Band gap of NaFeO2 (C2/m) as a function of biaxial strain in the (100) plane

I wanted to know at which biaxial strain in the (100) plane the band gap of NaFeO2 (C2/m) reaches 0.883 eV, within 0.005 eV. I answered this with calculations using SCAN in VASP. The structures used here were relaxed beforehand with PBE. My runs can be set up at -1, -0.5, 0, +0.5 and +1 % and nowhere else.

I started at 0 %, which gives 0.939 eV.
The value is too high. With a single run the direction is not yet clear, so I tried -0.5 % next, which gives 0.911 eV.
A straight line through the last two runs reaches the target at about -1.00 %. The nearest setting available is -1 %, which gives 0.882 eV.
I accepted this value, since it lies within the tolerance, and made no further runs.